The goal is to find the biaxial strain in the (001) plane that brings the strain normal to the plane of VPt2Si3 (Pmc2_1) to 0.84 %, with a tolerance of 0.20 %. Each run is an r2SCAN calculation in VASP 6.6.1. In this exercise, calculations are limited to -2.4, -1.2, +1.2 and +2.4 %.

Our first run is at +2.4 %. The result is -1.42 %. So far the value is too low. Since a crystal that is stretched in a plane usually gets thinner across it, the next run uses -1.2 %, which gives 0.79 %. This meets the target: at -1.2 % the result is 0.79 %, after two runs in total.